Our question is which of 14 crystals of four elements has a maximum zone-centre phonon frequency without LO shift equal to 809.0 cm⁻¹, within a tolerance of 20.0 cm⁻¹. We answer it by calculating one candidate at a time, with PBEsol in VASP.

The table below lists the volume per atom of each candidate, as known from earlier calculations.

| candidate | structure | volume per atom (Å³) |
|---|---|---|
| Y2ScInN4 | P4mm | 13.2 |
| GaIn2AsP2 | I-4m2 | 24.4 |
| Na2Zn2SeC | P4mm | 17.5 |
| ZrNbCN | P3m1 | 11.5 |
| MgIn4CdO8 | F-43m | 13.4 |
| LaScAl2O6 | P4/mmm | 10.1 |
| CsMo2BiO8 | P-3m1 | 21.8 |
| MnCoRuSi | F-43m | 11.7 |
| Ca2MgPN | P4/mmm | 18.3 |
| GaB2SbAs2 | I-4m2 | 17.9 |
| YSc2AlN4 | P4/mmm | 11.5 |
| ZrIr2MoSi2 | Pmc2_1 | 14.8 |
| HfZn2SiO6 | R3 | 9.9 |
| Zn5PbTe5S | P3m1 | 28.6 |

Earlier results for crystals of four elements show that those with a larger volume per atom mostly have a lower maximum zone-centre phonon frequency without LO shift. We use this trend to guide our choice. A first calculation is made for YSc2AlN4. The result is 775.4 cm⁻¹. Because this is too low, the next run is for LaScAl2O6, a crystal with a smaller volume per atom (10.1 Å³). It yields 804.9 cm⁻¹. This crystal meets the target within the tolerance, which concludes the search.